## Screening crystals of two elements by onset of strong absorption

The aim is to find, among 15 crystals of two elements, one whose onset of strong absorption comes to 2.92 eV, within 0.20 eV. I ran rev-vdW-DF2 in VASP 6.6.1 for one candidate at a time. Here are the candidates with their minimum direct gap, as found in earlier calculations:

| candidate | minimum direct gap (eV) |
|---|---|
| Se2C (Cmce) | 1.88 |
| ZrS2 (CdI2 type) | 1.45 |
| SiSe2 (CdI2 type) | 1.06 |
| CO2 (Cmce) | 6.87 |
| RuO4 (C2/c) | 2.39 |
| GeH4 (C2/c) | 1.60 |
| SiS2 (CdI2 type) | 1.94 |
| WSe2 (P6_3/mmc) | 1.52 |
| Sb2S3 (Pnma) | 1.22 |
| PbO (Pbcm) | 2.21 |
| GeH4 (P2_12_12_1) | 5.61 |
| Lu2S3 (Pnma) | 0.59 |
| SnS2 (P6_3mc) | 1.33 |
| MoO3 (P2_1/m) | 2.64 |
| SiO2 (CdI2 type) | 6.22 |

I chose candidates using a trend from earlier results for crystals of two elements. Within this group, a larger minimum direct gap is mostly accompanied by a higher onset of strong absorption.

First I calculated ZrS2 and got 1.63 eV. The value lies below the target, so I went on to MoO3, whose minimum direct gap is larger (2.64 eV). It gave 2.94 eV. The value is close enough to 2.92 eV, so this crystal is the one I wanted, found after two runs.